# Search among crystals that contain zinc for a target mean nearest-neighbour distance

This entry searches 13 crystals that contain zinc for one with a mean nearest-neighbour distance of 2.38 Å, within 0.03 Å. Candidates are calculated one by one with MACE-MPA-0 in MACE.

The table lists the mean atomic mass of all candidates, known beforehand.

```
candidate	mean atomic mass (u)
ZnFeNi2 (Pmmm)	60
ZnCuSn4O10 (Amm2)	48
SrTaZn4Sb4 (P2/m)	102
Mg3Zn2O5 (R-3m)	28
ZnIn2Se4 (spinel)	87
Zn2CdTe3 (Imm2)	104
Na2Zn2SiSe (P4mm)	47
ScZn3InO6 (R3m)	41
Zn3HgTe2S2 (P3m1)	90
Zn2CdS3 (I-4m2)	57
Zn2PbS3 (P-3m1)	72
Zn3HgSe2S2 (Amm2)	77
Zn3CdO4 (Pm-3m)	47
```

Trend for crystals that contain zinc: higher mean atomic mass, mostly larger mean nearest-neighbour distance. Used to guide the search.

1. The first candidate is Zn3HgTe2S2. Its mean nearest-neighbour distance is 2.50 Å.
2. This is too high. The next candidate is Zn3HgSe2S2, whose mean atomic mass is lower, at 77 u. It gives 2.43 Å.
3. Linear estimate: a mean atomic mass of about 68 u. Nearest remaining candidate: Zn2PbS3, with 72 u. Result: 2.63 Å.
4. The rule of thumb fails for Zn2PbS3. Its result lies further from the target. Other things than the mean atomic mass matter too. Search continues. For ZnCuSn4O10, chosen for its lower mean atomic mass of 48 u after a result that was too high, the calculation gives 2.03 Å.
5. By a straight line through the two latest results, the target lies near a mean atomic mass of 62 u. ZnFeNi2 is closest among the rest, at 60 u, and gives 2.53 Å.
6. The last two results, joined by a straight line, point to a mean atomic mass of about 56 u. Zn2CdS3, at 57 u, is the closest left. It gives 2.40 Å.

This crystal meets the target. Done.